## Mg3Te2S (P3m1): electron affinity as a function of thickness of a film with (11-20) faces

Which thickness of a film with (11-20) faces gives Mg3Te2S (P3m1) an electron affinity of 3.32 eV? The tolerance is 0.01 eV. Runs with PBEsol in Quantum ESPRESSO 7.5 settle this. The permitted settings are 4.4, 6.5, 8.7 and 10.9 Å. Runs at other settings are not possible.

The search starts at 8.7 Å. The value there is 3.41 eV.
This is too high. One run does not show which way to go. A second run at 6.5 Å gives 3.32 eV.
This value counts as a match for the target of 3.32 eV. The search ends here.